**Finding the pressure at which AlB7P8 (Pmm2) reaches a given mean nearest-neighbour distance**

The target is a mean nearest-neighbour distance of 1.869 Å for AlB7P8 (Pmm2), within 0.001 Å, and the setting to find is the pressure. The runs used r2SCAN+D3(BJ) in GPAW 26.7.0. The setup allows runs at 0, 1, 2 and 4 GPa and at no other settings.

The first setting is 0 GPa. The result is 1.883 Å. The value so far is too high. Since pressure usually brings the atoms closer together, the next run was 1 GPa, which gave 1.879 Å. From a straight line through the last two points, the target falls at about 3.5 GPa. At 4 GPa, the nearest setting, the result is 1.869 Å. That is close enough to 1.869 Å, so no further runs are needed.